## Setting the volume per atom of Th2Co17 (R-3m) by adjustment of the strain along [11-20] under uniaxial stress

We seek the strain along [11-20] under uniaxial stress at which Th2Co17 (R-3m) attains a volume per atom of 12.74 Å³, within 0.01 Å³, using CHGNet 0.3.0 calculations in the chgnet package. Calculations are, however, available only at -3, -1.5, 0, +1.5 and +3 %, so the answer must be drawn from these settings alone.

The calculation at +1.5 % returns 12.92 Å³. It is known that stretching a crystal usually gives it more volume. As the result obtained so far is too high, the search moves accordingly to 0 %, where the value is 12.86 Å³. A linear estimate from the last two points places the target near −3.0 %, so the next run is at −3 %, the closest setting available. It gives 12.74 Å³. With the target met to within the tolerance, nothing further is required.

The runs described above are listed in the table below, in the order in which they were carried out.

```
strain (%)  volume per atom (Å³)
1.5                        12.92
0                          12.86
−3                         12.74
```